Selecting crystals that contain tungsten by their Young's modulus

The aim was to find which of 11 crystals that contain tungsten has a Young's modulus of 250.83 GPa, within 20.00 GPa. Candidates were calculated one after another using PET-OMat-S in UPET 0.3.1.

The table below lists the formation energy of each candidate, taken from earlier calculations.

| candidate | formation energy (eV/atom) |
|---|---|
| ZnCdW2Se8 (P2) | -0.167 |
| VWSi4 (Amm2) | -0.193 |
| Cr2WMoN4 (Fmm2) | -0.434 |
| AlWMo (I4mm) | -0.077 |
| CoNi2W2Si4 (P3m1) | -0.029 |
| TaCr2WP4 (Amm2) | -0.523 |
| HfNb2WSi4 (Pm) | -0.476 |
| WMo3N4 (P2/m) | -0.437 |
| TaNbCo9W (R3m) | -0.170 |
| TaWCN (Pmm2) | -0.659 |
| NbVW2Si5 (Cm) | -0.259 |

The search is guided by a trend seen in earlier results for crystals that contain tungsten. In these, a higher formation energy is mostly accompanied by a lower Young's modulus. The first candidate was CoNi2W2Si4, with a Young's modulus of 141.34 GPa. To raise the result, the next candidate needed a lower formation energy. ZnCdW2Se8, with -0.167 eV/atom, gave 50.33 GPa. ZnCdW2Se8 did not follow the rule of thumb, since its result lay further from the target. The formation energy is thus only a partial guide. Since the value was below the target, we chose a crystal with a lower formation energy. The choice was Cr2WMoN4, at -0.434 eV/atom, which gave 378.06 GPa. From the last two results, a linear estimate puts the target at a formation energy of roughly -0.330 eV/atom. Among those left, NbVW2Si5 is nearest with -0.259 eV/atom. It yielded 276.01 GPa. The last two results define a straight line that reaches the target at a formation energy of about -0.216 eV/atom. The nearest remaining candidate, VWSi4 with -0.193 eV/atom, gave 246.40 GPa. It is therefore the crystal that was looked for. The search required five runs.